Calculations at the MACE-MPA-0 level in MACE are used here to find at which strain along a shortest lattice vector under uniaxial stress the minimum optical phonon frequency of WS2 (single layer) equals 259.2 cm⁻¹, within 0.5 cm⁻¹. We can run the calculations at 0, +1.5, +3 and +4.5 %, and at no other settings.

The search begins at 0 %, which gives 262.2 cm⁻¹.

Starting from an end setting gave a result that is too high. The search therefore proceeds in the one direction left open, to +3 %, where the result is 255.7 cm⁻¹.

Using a straight line through the two latest results gives about +1.4 %, and the run at +1.5 %, the nearest setting, gives 259.0 cm⁻¹.

Here the result falls within the tolerance around the target 259.2 cm⁻¹, and the search ends.